**Search for the biaxial strain in the (11-20) plane that yields a specified density in Al5Co2 (P6_3/mmc)**

Calculations with SevenNet-0, performed in SevenNet, are used to find the biaxial strain in the (11-20) plane that brings the density of Al5Co2 (P6_3/mmc) to 4.358 g/cm³ within 0.004 g/cm³. The set of settings for which runs are possible is limited to -0.8, 0, +0.8 and +1.6 %.

The first calculation, at 0 %, gives 4.332 g/cm³.

It is known that stretching a crystal usually lowers its density. With the value so far too low, −0.8 % was therefore calculated next, giving 4.359 g/cm³.

This is within the tolerance of the target, 4.358 g/cm³, and the search was ended after two runs.